Which of the crystals of space group P4/mmm has the wanted elastic constant C12

This entry searches 12 crystals of space group P4/mmm for one whose elastic constant C12 is 33.49 GPa to within 6.00 GPa. Candidates are calculated one after another with SevenNet-0, using SevenNet 0.13.0.

Earlier calculations have already provided the volume per atom of every candidate, summarised in the table that follows.

```json
[
  {"candidate": "Ti2Ta2NbRu5", "volume per atom (Å³)": 15.55},
  {"candidate": "FeNiPt2", "volume per atom (Å³)": 13.57},
  {"candidate": "HfGeN2", "volume per atom (Å³)": 11.84},
  {"candidate": "Sc2GaInN4", "volume per atom (Å³)": 11.57},
  {"candidate": "Al2PdRu", "volume per atom (Å³)": 13.97},
  {"candidate": "Ca2TiNbO6", "volume per atom (Å³)": 12.56},
  {"candidate": "Cs6IBrO2", "volume per atom (Å³)": 40.67},
  {"candidate": "EuNb2O6", "volume per atom (Å³)": 14.25},
  {"candidate": "Y2Al8Co", "volume per atom (Å³)": 18.01},
  {"candidate": "NaPbO2", "volume per atom (Å³)": 14.17},
  {"candidate": "SnPb3Te3Se", "volume per atom (Å³)": 33.54},
  {"candidate": "YAlN2", "volume per atom (Å³)": 12.24}
]
```

For crystals of space group P4/mmm, earlier calculations indicate that where the volume per atom is larger, the elastic constant C12 is mostly lower. This trend steers the search.

1. The first candidate is Ca2TiNbO6, with a calculated elastic constant C12 of 150.54 GPa.
2. As the result is too high, the search moves to a larger volume per atom and takes SnPb3Te3Se (33.54 Å³), which comes out at 40.96 GPa.
3. Since the result lies above the target, the next candidate should have a larger volume per atom. The crystal Cs6IBrO2, with 40.67 Å³, gives 10.00 GPa.

The search ends here without a match. Taken together, the results so far and the rule that guided the search place the volume per atom of the wanted crystal between 33.54 Å³ and 40.67 Å³, yet none of the untried candidates falls in that range. The closest value found was that of SnPb3Te3Se, at 40.96 GPa.